# Exercise: finding a target mean nearest-neighbour distance among crystals of space group R-3 that contain sulfur

Using tblite with GFN1-xTB, we calculate the mean nearest-neighbour distance of 8 crystals of space group R-3 that contain sulfur, one at a time, looking for a value of 2.50 Å within 0.01 Å. For every candidate, the mean atomic mass is already known and is given in the following table.

| candidate | mean atomic mass (u) |
|---|---|
| Mo6SbS8 | 64 |
| AgMo6S8 | 63 |
| LiMo6S8 | 56 |
| InMo6S8 | 63 |
| CaMo6S8 | 58 |
| Mo6PbS8 | 69 |
| Mo6SnS8 | 63 |
| TlMo6S8 | 69 |

Earlier results for crystals of space group R-3 that contain sulfur show that those with a higher mean atomic mass mostly have a larger mean nearest-neighbour distance, and we use this to guide the choice.

The search begins with TlMo6S8, for which the result is 2.55 Å.

The result is above the target, so we move to a crystal with a lower mean atomic mass. We choose LiMo6S8 (56 u), which gives 2.51 Å.

That matches the target of 2.50 Å within the tolerance, and the search is complete after two runs.